**The biaxial strain in the (0001) plane that gives Co3NiSi3Ge (R3) a chosen density**

At what biaxial strain in the (0001) plane does the density of Co3NiSi3Ge (R3) come to 7.300 g/cm³, within a tolerance of 0.020 g/cm³? Calculations with PBEsol in VASP 6.6.1 are used to find out. For this question the available runs cover -2, -1, 0, +1 and +2 % only.

The first run, at 0 %, gives 7.394 g/cm³. Given that stretching a crystal usually lowers its density, a result that is too high calls for a move toward +1 %. The run there gives 7.304 g/cm³. This meets the target of 7.300 g/cm³ within the tolerance, and the search is complete.